We have 9 crystals that contain iron. We look for one with a Debye temperature of 365 K, within 7 K. Each candidate is calculated separately with PBE, using VASP. We already know the volume per atom of every candidate from earlier calculations. The values are as follows.

```
candidate	structure	volume per atom (Å³)
FeCoF4	Cmmm	12.20
YFeO3	cubic perovskite	10.77
FeS2	Pa-3	13.15
ZnFeCo2	P4/mmm	11.67
AlFeCo2	Heusler	11.55
Fe3Sn	Cu3Au type	13.85
Fe3Co	Fm-3m	11.51
FeRh	CsCl type	13.58
FeSe	rock salt	17.13
```

Among crystals that contain iron, a larger volume per atom mostly goes with a lower Debye temperature. This is known from earlier results, and it guides our choice. The search begins with AlFeCo2, which gives 549 K. Too high. We move to a larger volume per atom and choose FeRh (13.58 Å³). This gives 395 K. The last two results define a straight line. On it, the target falls at a volume per atom of about 13.98 Å³. Fe3Sn comes closest, with 13.85 Å³, and gives 364 K. This matches the target of 365 K, so this crystal is the answer.